The task is to determine the biaxial strain in the (001) plane that brings the strain normal to the plane of ZnHgPI (Pmm2) to -1.13 % ± 0.20 %, by calculations with PBEsol in VASP. Runs can be performed at -2, -1, +1 and +2 % and at no other settings.

The search begins at +2 %, which gives -2.20 %. The value so far is too low. Since a crystal that is stretched in a plane usually gets thinner across it, the next setting is +1 %. It gives -1.09 %. This is within the tolerance, and the search ends. For exactly -1.13 %, interpolation between the runs suggests a setting of about +1.04 %.